Here we look for a strain along [100] under uniaxial stress that brings the mean nearest-neighbour distance of Mg2NiO3 (Immm) to 2.0686 Å. The tolerance is 0.0006 Å. The runs use PBEsol+U in VASP 6.6.1. Pick from -1.5, -1, -0.5 and 0 %. Those are the only settings we can run.

First run: at 0 %, we get 2.0768 Å.

With the value too high, we look to what we know: stretching a crystal usually moves its atoms apart. This points to −0.5 %, which gives 2.0726 Å.

From the last two runs, a linear estimate puts the target at about −0.98 %. We take −1 %, the closest available. It gives 2.0684 Å.

The search ends here, after three runs, since this result meets the target within the tolerance.